## Searching crystals of space group R3m for a target mean nearest-neighbour distance

To identify which of 11 crystals of space group R3m has a mean nearest-neighbour distance of 2.456 Å within 0.010 Å, we calculate the candidates one at a time with Stillinger-Weber in LAMMPS. The table below lists the mean atomic mass of each candidate, which is known beforehand.

\begin{tabular}{lr}
\hline
candidate & mean atomic mass (u) \\
\hline
Zn5Cd2Se7 & 78.9 \\
Cd8Se5S3 & 86.9 \\
Cd3Hg2Se2S3 & 99.3 \\
Zn7Se3S4 & 58.8 \\
Zn4CdTe2Se3 & 86.6 \\
Zn5CdS6 & 52.6 \\
Zn2Hg3Te4Se & 132.2 \\
Zn4Te3Se & 90.4 \\
Cd4Te3Se & 113.9 \\
ZnSe & 72.2 \\
Cd4HgSe2S3 & 90.4 \\
\hline
\end{tabular}

The choice follows a trend from earlier results for crystals of space group R3m: those with a higher mean atomic mass mostly show a larger mean nearest-neighbour distance.

1. The first candidate, Zn5Cd2Se7, gives 2.471 Å.
2. Being above the target, this points to a crystal with a lower mean atomic mass, and ZnSe, at 72.2 u, yields 2.455 Å.

This crystal is the one sought, and the search ends.